Aim: among 12 crystals that contain molybdenum, find one with a Young's modulus of 386.3 GPa, within 10.0 GPa. Candidates are calculated one by one with PET-OMAD-S in UPET. From earlier calculations, the candidates have the following values of formation energy.

```json
[
  {"candidate": "CuPtMo6 (Pm-3)", "formation energy (eV/atom)": -0.011},
  {"candidate": "Mo3Si (Pm-3n)", "formation energy (eV/atom)": -0.369},
  {"candidate": "ZrMoN2 (P3m1)", "formation energy (eV/atom)": -1.017},
  {"candidate": "MoB (I4_1/amd)", "formation energy (eV/atom)": -0.557},
  {"candidate": "ZrW2MoN4 (P2/m)", "formation energy (eV/atom)": -0.727},
  {"candidate": "WMoSi2Ge2 (Cmmm)", "formation energy (eV/atom)": -0.302},
  {"candidate": "Ti2WMoSi8 (C222)", "formation energy (eV/atom)": -0.576},
  {"candidate": "Ti2TaVMo2 (Pmma)", "formation energy (eV/atom)": 0.112},
  {"candidate": "V2Ru3MoSi3 (Amm2)", "formation energy (eV/atom)": -0.485},
  {"candidate": "Ti2Al5Mo (P4/mmm)", "formation energy (eV/atom)": -0.310},
  {"candidate": "TaW6Mo (R-3m)", "formation energy (eV/atom)": -0.045},
  {"candidate": "Ti7MoN8 (P2/m)", "formation energy (eV/atom)": -1.757}
]
```

Earlier results for crystals that contain molybdenum show that those with a higher formation energy mostly have a lower Young's modulus. This guides the choice here, though the rule is drawn from crystals that contain molybdenum only. Starting with Ti2TaVMo2, the result is 140.9 GPa. Since the value is too low, ZrMoN2 is chosen for its lower formation energy of -1.017 eV/atom. Its result is 391.4 GPa. This is the crystal in question, and the search ends.